Screening films that contain strontium by ionisation energy

Looking for an ionisation energy of 6.150 eV within 0.200 eV among 15 films that contain strontium, calculating one candidate at a time with PBEsol in Quantum ESPRESSO 7.5. The crystal structures were relaxed beforehand with PBE. For a start, here is the band gap of each candidate from earlier calculations.

<table>
<tr><th>candidate</th><th>crystal structure</th><th>film</th><th>band gap (eV)</th></tr>
<tr><td>SrCdGeTe4(100)</td><td>–</td><td>13 Å, Te at the surface</td><td>0.578</td></tr>
<tr><td>Sr4N2ClF(11-20)</td><td>–</td><td>8 Å, Cl at the surface</td><td>0.772</td></tr>
<tr><td>SrSnSe2(11-20)</td><td>R-3m</td><td>8.8 Å</td><td>1.531</td></tr>
<tr><td>Sr2ZrHfO6(001)</td><td>P2_1/c</td><td>5.9 Å</td><td>3.203</td></tr>
<tr><td>Sr3Cd3Ge3Te8Se4(100)</td><td>–</td><td>13 Å, Se at the surface</td><td>0.689</td></tr>
<tr><td>BaSrF4(11-20)</td><td>R-3m</td><td>6.4 Å</td><td>5.263</td></tr>
<tr><td>SrZrO3(100)</td><td>Pnma</td><td>11.8 Å</td><td>3.576</td></tr>
<tr><td>Sr2SO(11-20)</td><td>R-3m</td><td>4.0 Å</td><td>2.378</td></tr>
<tr><td>Sr4BrN2F(11-20)</td><td>–</td><td>8 Å, Br at the surface</td><td>0.795</td></tr>
<tr><td>SrPbCl4(11-20)</td><td>R-3m</td><td>10.0 Å</td><td>4.023</td></tr>
<tr><td>BaSrO2(11-20)</td><td>R-3m</td><td>9.6 Å</td><td>1.514</td></tr>
<tr><td>SrCaTeS(11-20)</td><td>R3m</td><td>11.0 Å</td><td>1.587</td></tr>
<tr><td>BaSrH4(101)</td><td>P4/mmm</td><td>7.1 Å</td><td>1.790</td></tr>
<tr><td>SrF2(111)</td><td>fluorite</td><td>16.9 Å</td><td>6.321</td></tr>
<tr><td>Sr4HN2F(11-20)</td><td>–</td><td>8 Å, H at the surface</td><td>0.983</td></tr>
</table>

Earlier results for films that contain strontium show that those with a larger band gap mostly have a higher ionisation energy, which helps pick the next candidate. We started with SrCdGeTe4(100). Its ionisation energy comes out at 5.431 eV. Too low, so we chose BaSrO2(11-20), with a larger band gap of 1.514 eV. It gives 2.849 eV. Not what the rule of thumb predicted: BaSrO2(11-20) is further off. Band gap isn't everything here. On to the next. A larger band gap is sought in the next candidate because the last result lies below the target. This leads to BaSrF4(11-20), with 5.263 eV, which gives 6.211 eV. This one fits 6.150 eV within the tolerance, so the search ends here after three runs.